To establish the biaxial strain in the (001) plane at which the volume per atom of Ga2O3 (C2/m) equaled 10.34 Å³ to within 0.03 Å³, a series of r2SCAN calculations was run in the unnamed code. Only the settings -2, -1, 0, +1 and +2 % were available for the calculations.

The search began at 0 %, which gave 10.50 Å³. The next step followed from the fact that stretching a crystal usually gives it more volume. Given that the value so far was too high, -2 % was evaluated and produced 10.23 Å³. A linear estimate from the last two runs placed the target near -1.2 %. The run at -1 %, the closest available setting, yielded 10.36 Å³. This result, 10.36 Å³ at -1 %, satisfied the target of 10.34 Å³, and the search ended after three runs.